The search covers 12 crystals of space group P6_3/mmc. The goal is an elastic constant C12 of 31.69 GPa, within 7.00 GPa. Each candidate is calculated in turn with r2SCAN in VASP 6.6.1. The table below gives the mean nearest-neighbour distance of each candidate, taken from earlier calculations.

| candidate | mean nearest-neighbour distance (Å) |
|---|---|
| La | 3.7242 |
| Ti3AlC2 | 2.2320 |
| MoN2 | 1.6174 |
| WN2 | 1.6302 |
| CsHgSb | 3.2468 |
| SrGa2P2 | 2.5696 |
| C | 1.5383 |
| TiAs | 2.5614 |
| MoB2 | 1.9485 |
| BaAuBi | 3.1293 |
| Pd | 2.7595 |
| Hf3AlC2 | 2.3774 |

For crystals of space group P6_3/mmc, earlier results link mean nearest-neighbour distance and elastic constant C12. A larger mean nearest-neighbour distance usually comes with a lower elastic constant C12. The next candidate is chosen on this basis.

The first candidate is La. Its elastic constant C12 comes out at 18.06 GPa. Since this falls short of the target, the search moves to a smaller mean nearest-neighbour distance. BaAuBi has 3.1293 Å and gives 47.91 GPa. A straight line through the last two results reaches the target at a mean nearest-neighbour distance near 3.4526 Å. The closest candidate still left is CsHgSb (3.2468 Å), which gives 27.09 GPa. This crystal meets the target of 31.69 GPa. The search stops here.